**Screening crystals that contain silicon for a given maximum zone-centre phonon frequency without LO shift**

Among 14 crystals that contain silicon, one with a maximum zone-centre phonon frequency without LO shift of 882 cm⁻¹, within 4 cm⁻¹, is sought. Calculations use Tersoff in LAMMPS, for one candidate at a time. Earlier calculations provide the mean nearest-neighbour distance for each candidate, as listed in the table.

\begin{tabular}{lrr}
\hline
candidate & structure & mean nearest-neighbour distance (Å) \\
\hline
Si3C & R3m & 2.0038 \\
SiGe3 & P6\_3mc & 2.4122 \\
Si5Ge & P3m1 & 2.3588 \\
Si5Ge3 & Amm2 & 2.3729 \\
Si2Ge & C2/m & 2.3674 \\
SiGe & Ama2 & 2.3794 \\
Si2Ge & Imma & 2.3699 \\
Si3Ge & P2\_1/m & 2.3662 \\
Si13Ge & Cm & 2.3543 \\
Si5Ge7 & Cm & 2.3939 \\
Si3Ge2 & C2/m & 2.3734 \\
Si7Ge5 & Cm & 2.3748 \\
SiGe3 & R3m & 2.4122 \\
Si7Ge & Cm & 2.3562 \\
\hline
\end{tabular}

The choice follows a trend seen in earlier results for crystals that contain silicon. Those with a larger mean nearest-neighbour distance mostly have a lower maximum zone-centre phonon frequency without LO shift. We start with Si7Ge. The calculated maximum zone-centre phonon frequency without LO shift is 530 cm⁻¹. The value falls short of the target. A smaller mean nearest-neighbour distance is called for. Si3C has 2.0038 Å and gives 881 cm⁻¹. This is the crystal that was sought.